The strain along [100] under uniaxial stress at which KLaCd2O4 (P4/mmm) attains a prescribed volume per atom

The question is at which strain along [100] under uniaxial stress the volume per atom of KLaCd2O4 (P4/mmm) reaches 16.024 Å³, within 0.004 Å³. It is answered by calculations with PBEsol in VASP 6.6.1. At settings other than -0.5, 0, +0.5 and +1 %, no runs could be done.

The search begins at -0.5 %, where the result is 15.996 Å³.

It is known that stretching a crystal usually gives it more volume. With the current value too low, the search therefore moves to 0 %, where the result is 16.025 Å³.

Since this value satisfies the tolerance, the search terminates after two runs.